# Locating a crystal with a specified band gap among crystals that contain caesium

Target: a band gap of 3.179 eV, within 0.100 eV, among 10 crystals that contain caesium. Candidates are calculated sequentially with HSEsol in VASP. The geometries used here were obtained from an earlier relaxation with r2SCAN.

For all candidates, the mean atomic mass is available in advance:

```
candidate	structure	mean atomic mass (u)
Cs2SnCl6	Fm-3m	66.4
Cs2PtCl3F3	Fmm2	69.4
Cs2SnBr5Cl	I4mm	91.1
Cs3Sn2PbI9	P-3m1	132.4
CsZn4P3	P4/mmm	60.9
Cs3SnPb2I9	P-3m1	138.3
Cs2PtCl6	Fm-3m	74.8
CsSb	P6_3/mmc	127.3
Cs2SnBr2Cl4	I4/mmm	76.2
CsRbZrCl6	F-43m	58.0
```

For crystals that contain caesium, earlier calculations indicate that a smaller band gap mostly accompanies a higher mean atomic mass. The candidates are ranked accordingly.

1. For the first candidate, Cs3SnPb2I9, the result is 1.398 eV.
2. The last result is short of the target, so the search moves to Cs2SnBr5Cl, which has a lower mean atomic mass (91.1 u). It returns 2.529 eV.
3. Linear estimate for the mean atomic mass at the target: about 64.0 u. Nearest remaining candidate: Cs2SnCl6, at 66.4 u, giving 3.992 eV.
4. A linear estimate from the last two results suggests a mean atomic mass of roughly 80.1 u. The nearest remaining candidate is Cs2SnBr2Cl4, at 76.2 u, which yields 3.222 eV.

That matches the target within the tolerance, and the search stops.